One candidate at a time, the Fermi velocity is calculated with SCAN in VASP until one of 12 crystals that contain mercury gives 13.05 ×10⁵ m/s within 0.20 ×10⁵ m/s. Structures: relaxed with PBEsol before these calculations. Each candidate's mean atomic mass is already available:

| candidate | mean atomic mass (u) |
|---|---|
| Hg2TeS (P4/mmm) | 140.21 |
| Hg2SeS (R-3m) | 128.05 |
| CdHgTeSe (R3m) | 129.89 |
| MgHgTeSe (R3m) | 107.87 |
| InHg2 (I4/mmm) | 172.00 |
| HgPbSeS (Pmm2) | 129.71 |
| HgPbTeS (P4/mmm) | 141.86 |
| HgPbTeSe (P4/mmm) | 153.59 |
| ZnHgTeSe (R3m) | 118.14 |
| HgPbTe2 (R-3m) | 165.75 |
| HgPbSeS (P4/mmm) | 129.71 |
| HgGeTe2 (R-3m) | 132.10 |

For crystals that contain mercury, mean atomic mass and Fermi velocity have mostly risen together in earlier results: a higher mean atomic mass, a higher Fermi velocity. Candidates are picked accordingly.

Run 1: HgPbSeS (Pmm2). Result 6.69 ×10⁵ m/s. Since the value is below the target, InHg2 follows, with its higher mean atomic mass of 172.00 u. It gives 13.18 ×10⁵ m/s. With 13.18 ×10⁵ m/s, InHg2 meets the target. Runs made: two runs.